# Search for a target ionisation energy among films with (110) faces that contain oxygen

Among 13 films with (110) faces that contain oxygen, we seek one with an ionisation energy of 7.626 eV within 0.100 eV. The ionisation energy is calculated for one candidate at a time with PBE in GPAW. The following table gives the mean nearest-neighbour distance of the candidates, taken from previous calculations.

\begin{tabular}{lrrr}
\hline
candidate & crystal structure & film & mean nearest-neighbour distance (Å) \\
\hline
Cd2As2O7(110) & C2/m & 11.1 Å & 1.818 \\
NbNO(110) & I4\_1md & 5.6 Å & 1.878 \\
Al2O3(110) & C2/m & 11.4 Å & 1.781 \\
CdO(110) & zinc blende & 9.1 Å & 2.162 \\
SnSiO4(110) & C222\_1 & 15.8 Å & 1.703 \\
SiGeO4(110) & C222\_1 & 5.1 Å & 1.679 \\
BiVO4(110) & I4\_1/amd & 5.2 Å & 1.809 \\
Mg2As2O7(110) & C2/m & 15.5 Å & 1.776 \\
CdPdO2(110) & Pmna & 7.0 Å & 2.045 \\
Ge2N2O(110) & – & 9 Å, N at the surface & 1.797 \\
MgCdO2(110) & P4/mmm & 6.9 Å & 2.187 \\
TaAlO4(110) & C2/m & 10.9 Å & 1.860 \\
MgZnO2(110) & P4/mmm & 6.4 Å & 2.130 \\
\hline
\end{tabular}

The choice of the next candidate is informed by earlier results for films with (110) faces that contain oxygen, in which the ionisation energy tends to be lower where the mean nearest-neighbour distance is larger.

We begin with TaAlO4(110), for which the ionisation energy comes out as 6.976 eV.

This result is too low, so a crystal with a smaller mean nearest-neighbour distance is chosen next: Mg2As2O7(110), with a mean nearest-neighbour distance of 1.776 Å. It gives 7.600 eV.

With this result, the desired crystal has been found after two runs in total.